Question: which biaxial strain in the (100) plane gives Y2GaInN4 (P-42m) a density of 5.47 g/cm³, within 0.01 g/cm³? It is answered by runs with PBE in VASP. Only the following settings are available: -1.5, -0.75, 0, +0.75 and +1.5 %.

To begin, −0.75 % is tried, giving 5.44 g/cm³.

So far the result is too low, and stretching a crystal usually lowers its density. This points to −1.5 % as the next setting. It gives 5.47 g/cm³. Here the result meets the target of 5.47 g/cm³ within the tolerance, and the search is finished.